At which share of Rb replaced by Cs does the density of Rb2PdC2 (P-3m1) reach 4.659 g/cm³, within 0.040 g/cm³? We answer this with PBEsol calculations in VASP. The choice is limited to 0, 25, 50, 75 and 100 %. A run at a setting in between is not possible.

The first setting is 75 %. It gives 4.456 g/cm³. The value is too low. We do not yet know the direction, so a second run is made at 25 %. The result is 4.075 g/cm³.

The direction was wrong. We turn around and try 100 %. It gives 4.640 g/cm³. This meets the target. The search is over after three runs.